Calculations with PBEsol in VASP search 10 films that contain niobium for a density of states near the Fermi level of 0.705 states/eV per atom, within 0.030 states/eV per atom. One candidate is calculated at a time. The table lists the candidates with their mean nearest-neighbour distance. The values come from earlier calculations.

| candidate | crystal structure | film | mean nearest-neighbour distance (Å) |
|---|---|---|---|
| Nb3GaSi3As2(100) | – | 10 Å, Ga at the surface | 2.57 |
| TaNbN2(100) | Imm2 | 5.9 Å | 2.10 |
| NbSi2B(11-20) | R3m | 6.2 Å | 2.11 |
| NbN(10-10) | NiAs type | 5.1 Å | 2.12 |
| Ta5Nb(100) | P2/m | 11.4 Å | 2.71 |
| Nb2AsP(010) | Imm2 | 8.5 Å | 2.51 |
| TaNb2C3(001) | I4/mmm | 6.7 Å | 2.15 |
| Nb7Mo2(111) | – | 8 Å, Mo at the surface | 2.63 |
| NbFeO4(100) | Cmmm | 6.5 Å | 1.87 |
| NbMo2(10-10) | P-3m1 | 15.5 Å | 2.64 |

Earlier results for films that contain niobium show that those with a larger mean nearest-neighbour distance mostly have a higher density of states near the Fermi level. This trend guided the choice of candidates.

First, Nb3GaSi3As2(100) is tried. It gives a density of states near the Fermi level of 0.760 states/eV per atom.

The result is above the target. So the next candidate has a smaller mean nearest-neighbour distance: Nb2AsP(010), at 2.51 Å. It gives 0.719 states/eV per atom.

This crystal is the one sought. The search needed two runs in total.